The aim is a transverse speed of sound of 2.783 km/s for AlAgS2 (P3m1), within 0.030 km/s. The share of Al replaced by Ga required is searched for with PBEsol in GPAW 26.7.0. Calculations are available for 0, 33.3, 66.7 and 100 % only.

A first run at 66.7 % gives 2.428 km/s.

This is too low, and the direction of the required change is not known from one run, so a second run is made at 0 %. It gives 2.779 km/s. This result lies within the tolerance, so no further runs are made.